Goal: which of 12 crystals that contain indium has a formation energy of -0.31 eV/atom, within 0.04 eV/atom? Formation energy calculated one candidate at a time, with r2SCAN in VASP.

Each candidate already has a calculated mean nearest-neighbour distance. The values are below.

| candidate | mean nearest-neighbour distance (Å) |
|---|---|
| Ga2In4Sb3As3 (P-4m2) | 2.6347 |
| InNiSn2 (P-6m2) | 2.6763 |
| GaInSb2 (Pmn2_1) | 2.6980 |
| Al2InSi3C3N3 (P31m) | 1.8632 |
| YAl2InN4 (P2/m) | 2.1418 |
| AlIn3Sb2P2 (R3m) | 2.6195 |
| Sc2In2BN5 (R3m) | 2.1821 |
| ScAl2InAs4 (I4/mmm) | 2.7284 |
| Sr4Al3InSn4 (P3m1) | 2.9796 |
| Ga2InSbAs2 (Imm2) | 2.5434 |
| ScInN2 (P2/m) | 2.2723 |
| InAgAu (half-Heusler) | 2.7847 |

We pick using a trend seen before in crystals that contain indium. Those with a larger mean nearest-neighbour distance mostly have a higher formation energy. The trend is not assumed beyond crystals that contain indium.

Run 1 is InNiSn2. Its formation energy comes out at -0.03 eV/atom.

The value is too high. With a smaller mean nearest-neighbour distance of 2.2723 Å, ScInN2 is next and gives -1.05 eV/atom.

From the last two results, a straight line points to a mean nearest-neighbour distance of about 2.5654 Å. Ran Ga2InSbAs2 (2.5434 Å): -0.33 eV/atom.

Ga2InSbAs2 meets the target with -0.33 eV/atom. Done after three runs.